## Setting the in-plane stress of ScGaCu2O4 (P-3m1) by biaxial strain in the (0001) plane

The aim is to find the biaxial strain in the (0001) plane at which ScGaCu2O4 (P-3m1) has an in-plane stress of -8.4 GPa within 0.8 GPa, using r2SCAN calculations in the unnamed plane-wave code. Runs are available only at -3, -1.5, +1.5 and +3 %.

A first calculation at +1.5 % yields 3.7 GPa.

The last result is too high. Given that more stretching needs more tensile stress, the search continues with -1.5 %. The result there is -4.1 GPa.

A linear estimate from the last two runs puts the target near -3.2 %. The closest setting available is -3 %, and it yields -8.8 GPa.

This meets the target of -8.4 GPa within the allowed deviation. No further runs are needed.